This search looked for a density of 4.311 g/cm³, within 0.090 g/cm³, among 12 crystals that contain selenium. The density was computed candidate by candidate with r2SCAN in the unnamed plane-wave code. The table below gives the known mean atomic mass of every candidate.

```
candidate        structure  mean atomic mass (u)
ScZnAsSe               R3m                  66.1
CdCu2SiTe3Se            Cm                  91.2
ZrSe               WC type                  85.1
ZnSe                P6_3mc                  72.2
Al2Ag2SeS3              C2                  55.6
Zn6Se5S                 R3                  68.3
RbCuSe        half-Heusler                  76.0
AlAgHg2Se4           I-42m                 106.5
Cd8Se3S5              P3m1                  81.0
Ca3SiSe               Imma                  45.5
ZnSe2O5               Pbcn                  37.9
Cd2HgSe2S            I-4m2                 102.6
```

The search drew on earlier results for crystals that contain selenium, in which a higher mean atomic mass mostly coincided with a higher density.

Candidate 1, Ca3SiSe, gave a density of 2.441 g/cm³.

The result lay below the target. The next candidate, RbCuSe, had a higher mean atomic mass (76.0 u) and gave 4.333 g/cm³.

This was the crystal sought, and the search for 4.311 g/cm³ ended after two runs.